# Search over biaxial strain in the (0001) plane for a target volume per atom in Mg2PBr (P3m1)

At what biaxial strain in the (0001) plane does the volume per atom of Mg2PBr (P3m1) come to 23.0 Å³, within 0.1 Å³? To answer this, we ran calculations with PBE in VASP at a sequence of settings. The calculations could only be carried out at -3.6, -2.4, -1.2 and 0 %, so the answer has to be read from these settings.

At 0 %, the first calculation returned 23.4 Å³. The value obtained so far was too high, and since stretching a crystal usually gives it more volume, the search moved to -1.2 %, which gave 23.0 Å³. That is close enough to the target of 23.0 Å³, and no further runs were needed.